A band gap of 1.80 eV, within 0.07 eV, is the target for a search among 10 crystals of space group Amm2. Each candidate is calculated in turn with RPBE in Quantum ESPRESSO. Structural relaxation had been carried out separately, with PBE, prior to these calculations.

For every candidate, the mean atomic mass is available in advance, as listed here.

```
candidate   mean atomic mass (u)
Zr2VRu3Si3                    69
Zr2VCo3Si3                    55
KYTi2O6                       32
Zr2VIr3Si3                    99
WMoO6                         47
TiMoSi4                       43
TaNbV2O10                     38
NbV3O10                       29
YScSb4                       103
Zn3CdSeS3                     60
```

For crystals of space group Amm2, earlier results indicate that the band gap is mostly smaller where the mean atomic mass is higher. Candidates are chosen accordingly.

The band gap of TiMoSi4, taken first, comes out as 0.00 eV.

As the last value lies below the target, KYTi2O6, with a lower mean atomic mass of 32 u, follows. It yields 2.36 eV.

A straight line through the last two results puts the target at a mean atomic mass of about 35 u. Of the remaining candidates, TaNbV2O10 comes nearest (38 u) and gives 1.58 eV.

The search is closed without a match. A mean atomic mass between 32 u and 38 u is called for by the results and the search rule, but none of the untried candidates lies in that interval. The nearest value was found for TaNbV2O10 (1.58 eV).